Out of 9 crystals that contain sulfur, I looked for one with a minimum direct gap of 0.4 eV, within 0.1 eV. Each candidate was calculated in turn using PW91 in PySCF 2.15.1. The geometries come from an earlier relaxation with PBEsol.

For each candidate, the known mean atomic mass is shown in the table below.

| candidate | structure | mean atomic mass (u) |
|---|---|---|
| AlBiS3 | R3c | 66.4 |
| GaBiS3 | R3c | 75.0 |
| CdS | wurtzite | 72.2 |
| InS | Pnnm | 73.4 |
| Cd4Te2SeS | Pm | 102.0 |
| CaS | rock salt | 36.1 |
| CdSiCS | P3m1 | 46.1 |
| Zn3CdS4 | P3m1 | 54.6 |
| ZrS2 | P4_2/nmc | 51.8 |

Earlier results for crystals that contain sulfur show that those with a higher mean atomic mass mostly have a smaller minimum direct gap, and this was used to guide the choice of candidates.

The first candidate is CaS, and its minimum direct gap comes out as 3.2 eV.

The value is above the target, so the next candidate has a higher mean atomic mass. This is GaBiS3 (75.0 u), which gives 0.9 eV.

As this is too high, a crystal with a higher mean atomic mass was needed, and Cd4Te2SeS, at 102.0 u, gives 0.2 eV.

The search therefore ended without a match. On the basis of the results so far and the rule guiding the search, the crystal being sought should have a mean atomic mass between 75.0 u and 102.0 u, yet none of the untried candidates falls within that range. The closest result was that of Cd4Te2SeS, at 0.2 eV.